### Searching films with (11-20) faces for a given electron affinity

Among 11 films with (11-20) faces, I looked for one with an electron affinity of 2.8 eV to within 0.1 eV, running r2SCAN in GPAW 26.7.0 on one candidate after the other.

For each candidate, the band gap from earlier calculations is as follows.

```
candidate	crystal structure	film	band gap (eV)
CdPbTeS(11-20)	R3m	8.4 Å	1.493
Al4PN3(11-20)	P3m1	8.2 Å	1.445
KNO3(11-20)	R3m	8.3 Å	3.627
GeTe(11-20)	R3m	6.3 Å	0.785
LiCuS(11-20)	P6_3/mmc	5.8 Å	2.291
Hg2TeS(11-20)	R3m	4.4 Å	1.569
NaCNO(11-20)	R3m	8.6 Å	5.117
MgCdS2(11-20)	R3m	4.1 Å	3.250
AlBN2(11-20)	P3m1	10.0 Å	3.113
Al3SbAs2(11-20)	P3m1	10.3 Å	0.914
CsLuS2(11-20)	R-3m	5.9 Å	2.203
```

In earlier results for films with (11-20) faces, the band gap and the electron affinity mostly move in opposite directions. A larger band gap therefore points to a smaller electron affinity, and that guides the choice. I started with Hg2TeS(11-20) and got an electron affinity of 3.9 eV. The last result lies above the target. Going to a larger band gap, the choice is MgCdS2(11-20) with 3.250 eV, giving 3.4 eV. To bring the value down, the next candidate has a larger band gap: KNO3(11-20) (3.627 eV). The result is 2.8 eV. This is close enough to 2.8 eV, and the search ends here after three runs.